# Finding the strain along [0001] under uniaxial stress that gives BaTiO3 (R3m) the wanted mean nearest-neighbour distance

The question was at which strain along [0001] under uniaxial stress the mean nearest-neighbour distance of BaTiO3 (R3m) reached 2.0591 Å, within 0.0004 Å. I answered it with calculations using PET-OMat-S in UPET. The calculations could only be run at -2, -1, 0, +1 and +2 %.

The starting point was -1 %, and the run there gave 2.0608 Å. This was too high. With only one result I could not tell which way to move, so the second run was at -2 %, giving 2.0625 Å. A straight line through the last two runs reached the target at about 0.0 %. The nearest available setting was 0 %, which gave 2.0589 Å. The result was within the tolerance, which ended the search after three runs.

All runs mentioned so far are collected below in the order they were carried out.

| strain (%) | mean nearest-neighbour distance (Å) |
|---|---|
| -1 | 2.0608 |
| -2 | 2.0625 |
| 0 | 2.0589 |